## Band gap among crystals that contain aluminium

Problem: which of 11 crystals that contain aluminium has a band gap of 2.481 eV, to within 0.100 eV? We calculate the band gap with PW91 in VASP, one candidate at a time. The structures used here were not relaxed with the same method: they had been relaxed with PBEsol beforehand. The mean atomic mass is already known for every candidate and is listed below.

```
candidate           mean atomic mass (u)
AlInO3 (R3c)                          38
LuScAl2O6 (P2_1/c)                    37
AlMo4Se8 (F-43m)                      80
Al3GaS4 (I-42m)                       35
Al2Co9Ge (P4/mmm)                     55
ScAl4InN6 (Cm)                        29
La2YAlO6 (P4/mmm)                     49
AlGaAsN (P3m1)                        46
Al5PtW2 (P4/mmm)                      87
GaAlN2 (P-4m2)                        31
Al6SbAs3P2 (P31m)                     48
```

Earlier results for crystals that contain aluminium show that those with a higher mean atomic mass mostly have a smaller band gap. We use this to decide which candidate to try next.

1. We start with LuScAl2O6 and obtain 3.261 eV.
2. That is too high, so the next candidate has a higher mean atomic mass: La2YAlO6, with 49 u. It gives 1.816 eV.
3. A linear estimate from the last two points suggests a mean atomic mass near 43 u. The closest remaining candidate is AlGaAsN, at 46 u, which gives 0.000 eV.
4. For AlGaAsN the rule of thumb fails, since its result lies further from the target. Other factors besides the mean atomic mass matter, and the search continues. With the value too low, the next choice is AlInO3, which has a lower mean atomic mass of 38 u and gives 2.541 eV.

So this is the crystal we were looking for.